# Search among crystals that contain zinc for a given minimum direct gap

This section looks among 12 crystals that contain zinc for one whose minimum direct gap lies within 0.05 eV of 1.74 eV. Each candidate was calculated in turn with PBEsol in FLEUR MaX-R8.1. All structures had first been relaxed using PBE. For all candidates the mean atomic mass is known beforehand, as shown here.

| candidate | mean atomic mass (u) |
|---|---|
| ZnCd2Te3 (P3m1) | 112.17 |
| MgZnO2 (Pmn2_1) | 30.42 |
| MgZnSe2 (P6_3mc) | 61.91 |
| ZnHF (half-Heusler) | 28.46 |
| ZnPbTeSe (P3m1) | 119.79 |
| Zn2TeSe (P3m1) | 84.33 |
| ZnCdTe2 (R3m) | 108.25 |
| Mg2Zn3O5 (R3m) | 32.47 |
| MgZn3Se2S2 (P3m1) | 55.31 |
| ZrZnTl2S4 (C2/m) | 86.70 |
| ZnSnO3 (R32) | 46.42 |
| ZnCd3Se4 (P3m1) | 89.81 |

For crystals that contain zinc, earlier results indicate that the minimum direct gap is mostly smaller where the mean atomic mass is higher. I chose the candidates accordingly.

A first calculation for MgZnSe2 gave 1.43 eV.

With the result too low, a lower mean atomic mass was called for, and Mg2Zn3O5 (32.47 u) came next, giving 1.24 eV.

With Mg2Zn3O5, the value moved away from the target instead of toward it, so the mean atomic mass cannot be the only factor. With the result too low, a lower mean atomic mass was called for, and ZnHF (28.46 u) came next, giving 1.85 eV.

The value was too high. MgZnO2 has a higher mean atomic mass (30.42 u) and gave 1.72 eV.

With this result inside the tolerance, this crystal is the one sought, found after four runs.